### A target formation energy among crystals with the fluorite structure that contain silicon

Which of 8 crystals with the fluorite structure that contain silicon has a formation energy of −0.30 eV/atom, within 0.03 eV/atom? We calculate the formation energy candidate by candidate with LDA in VASP.

Earlier calculations give the volume per atom for every candidate, as the following table shows.

| candidate | volume per atom (Å³) |
|---|---|
| HfSi2 | 19.36 |
| TiSi2 | 16.57 |
| RuSi2 | 14.70 |
| SiO2 | 7.69 |
| CoSi2 | 12.31 |
| NiSi2 | 12.84 |
| WSi2 | 16.39 |
| ThSi2 | 25.02 |

Among crystals with the fluorite structure that contain silicon, a larger volume per atom mostly goes with a higher formation energy, according to earlier results. We use this to pick the next candidate.

1. We start with TiSi2. The calculation gives 0.08 eV/atom.
2. Since the result is too high, we go to a smaller volume per atom: RuSi2, at 14.70 Å³, gives −0.29 eV/atom.

The result lies within the tolerance. We take this crystal as the answer and end the search.